Here's the question. At what biaxial strain in the (001) plane does the mean nearest-neighbour distance of Ca2ScVO6 (I4/m) reach 2.0174 Å, within 0.0008 Å? We answer it with PBE calculations in Quantum ESPRESSO. We can't pick any setting we like. We can run at -2, -1, 0, +1 and +2 %, and only there.

The first run is at −1 %, and it gives 2.0110 Å. So far the value is too low. We know that stretching a crystal usually moves its atoms apart. So the next setting is +1 %. It gives 2.0177 Å.

That is within the tolerance. We stop here. If we interpolate between the runs, we'd hit exactly 2.0174 Å at about +0.91 %.